The search covers 15 crystals that contain rhenium, looking for a formation energy of 0.1762 eV/atom within 0.0400 eV/atom. I calculated the formation energy for one candidate at a time, with optB88-vdW in CP2K.

From earlier calculations, the volume per atom of each candidate is already known:

| candidate | structure | volume per atom (Å³) |
|---|---|---|
| ReW3Te6Se2 | Pm | 26.374 |
| ReMoS4 | Cm | 18.243 |
| ReTeS | R3m | 21.600 |
| Ta2NbReSe8 | P3m1 | 22.627 |
| TaReSe4 | P-6m2 | 21.987 |
| Re3SnSe2S6 | Pm | 20.313 |
| ReWTe3S | P3m1 | 24.926 |
| ReSeS | R3m | 19.316 |
| ReWMo2S8 | Imm2 | 18.167 |
| Re2TeSe3 | P3m1 | 22.733 |
| Re2Te3S | P3m1 | 24.467 |
| TaReTe2S2 | P3m1 | 22.883 |
| TaV2ReS8 | P2/m | 18.457 |
| TaReMo2S8 | Imm2 | 18.385 |
| ReMo3Te8 | Pmm2 | 27.156 |

Among crystals that contain rhenium, a larger volume per atom has mostly gone with a higher formation energy in earlier results. I used that to guide the choice.

I started with Re3SnSe2S6, which gives -0.3383 eV/atom. That is too low, so the next candidate should have a larger volume per atom: Re2Te3S, with a volume per atom of 24.467 Å³. It gives 0.1581 eV/atom. This is close enough to the target of 0.1762 eV/atom, so the search ends here, after two runs.